## Finding the pressure that gives BaS (rock salt) a chosen minimum direct gap

For BaS (rock salt), the task is to locate the pressure that gives a minimum direct gap of 2.13 eV, with a tolerance of 0.02 eV. The runs are done with WC in SIESTA. We cannot choose the setting freely, because runs are possible only at 0, 1.5, 3 and 6 GPa.

A first calculation at 0 GPa yields 2.30 eV. Since the first run, made at the end of the range, gave a value that was too high, every setting that could lower it lies on the same side. We take 3 GPa next and find 2.13 eV. This agrees with the target within the tolerance, which concludes the search.